**Finding a crystal with a chosen minimum direct gap among crystals of three elements**

There are 11 crystals of three elements to choose from. The target is a minimum direct gap of 1.52 eV, with a tolerance of 0.20 eV. The candidates are calculated one after another with r2SCAN+D4 in the unnamed code. Earlier calculations provide the mean nearest-neighbour distance of all candidates. These values are listed below.

```json
[
  {"candidate": "Ga3AlN4 (C2/m)", "mean nearest-neighbour distance (Å)": 2.06},
  {"candidate": "GaAlAs2 (P-4m2)", "mean nearest-neighbour distance (Å)": 2.45},
  {"candidate": "InCuI4 (P2/m)", "mean nearest-neighbour distance (Å)": 2.87},
  {"candidate": "LiBeN (P2_1/c)", "mean nearest-neighbour distance (Å)": 1.76},
  {"candidate": "AlGaO3 (R-3)", "mean nearest-neighbour distance (Å)": 1.87},
  {"candidate": "BaLi2Si4 (Ima2)", "mean nearest-neighbour distance (Å)": 2.61},
  {"candidate": "TeH3C4 (P2_1/c)", "mean nearest-neighbour distance (Å)": 1.24},
  {"candidate": "Sr3SiO (Pnma)", "mean nearest-neighbour distance (Å)": 2.68},
  {"candidate": "RbMgF3 (cubic perovskite)", "mean nearest-neighbour distance (Å)": 2.19},
  {"candidate": "Cd4SeS3 (P-43m)", "mean nearest-neighbour distance (Å)": 2.55},
  {"candidate": "BiSbSe3 (Pnma)", "mean nearest-neighbour distance (Å)": 2.70}
]
```

The choice of candidate follows earlier results. For crystals of three elements, the minimum direct gap mostly falls as the mean nearest-neighbour distance rises.

I started with BiSbSe3. The calculation gives 1.22 eV. The result falls short of the target. The next crystal needs a smaller mean nearest-neighbour distance. BaLi2Si4 fits this with 2.61 Å. Its result is 1.28 eV. Since the value is too low, the search moves to a smaller mean nearest-neighbour distance. The next candidate is GaAlAs2, with 2.45 Å. It gives 1.61 eV. This crystal meets the target. No further candidates need to be checked.